NbTl3Se2S2 (Fmm2): search over biaxial strain in the (001) plane for a target mean nearest-neighbour distance

Aim of this series: the biaxial strain in the (001) plane giving NbTl3Se2S2 (Fmm2) a mean nearest-neighbour distance of 2.591 Å within 0.001 Å, found from runs with PBEsol in VASP 6.6.1. Settings available for the runs: -3.6, -2.4, -1.2 and 0 %. Nothing in between could be run.

Run 1 was made at 0 % and gave 2.600 Å.

Since the value was too high and stretching a crystal usually moves its atoms apart, the setting was moved to -2.4 %. That run gave 2.582 Å.

Fitting a straight line to the last two runs gave about -1.2 %. The closest setting on hand, -1.2 %, was run next and gave 2.591 Å.

That met the target within the tolerance. The search was closed after three runs.